## The pressure that gives Cd3Te2Se (Imm2) a chosen lattice parameter c

At which pressure does the lattice parameter c of Cd3Te2Se (Imm2) come to 6.2435 Å, within 0.0200 Å? Calculations with PBEsol in VASP answer this. Runs are possible at 0, 2, 4 and 8 GPa only.

Starting at 0 GPa, the calculation gives 6.3408 Å. So far the result is too high, and pressure usually shortens the lattice parameters. The next run therefore uses 4 GPa and yields 6.1730 Å. The last two runs, joined by a straight line, point to about 2.3 GPa. The search takes 2 GPa, the nearest available, and obtains 6.2514 Å. This meets the target of 6.2435 Å within the tolerance, so no further run follows.

For reference, the table lists each run in the order in which it was performed.

```
pressure (GPa)	c (Å)
0	6.3408
4	6.1730
2	6.2514
```